### Pressure as a control parameter for the minimum optical phonon frequency of Si6GeSn (R3m)

Calculations at the PBE level with GPAW were used to find the pressure for which the minimum optical phonon frequency of Si6GeSn (R3m) equals 80.91 cm⁻¹ to within 0.40 cm⁻¹. The search is limited to the values 0, 1, 2 and 3 GPa, at which calculations can be performed.

At 0 GPa, a value of 86.65 cm⁻¹ was obtained. The first run sat at the edge of the available settings and exceeded the target. The search therefore moved inward to 1 GPa, where the result was 83.94 cm⁻¹. The target is reached at about 2.1 GPa according to a straight line through the last two results. At 2 GPa, the closest available setting, 81.08 cm⁻¹ was found. The deviation from the target of 80.91 cm⁻¹ is smaller than the tolerance, and the search was stopped at this point.

The table below gives all of the preceding runs, arranged in the order of their execution.

| pressure (GPa) | min. optical phonon at Γ (cm⁻¹) |
|---|---|
| 0 | 86.65 |
| 1 | 83.94 |
| 2 | 81.08 |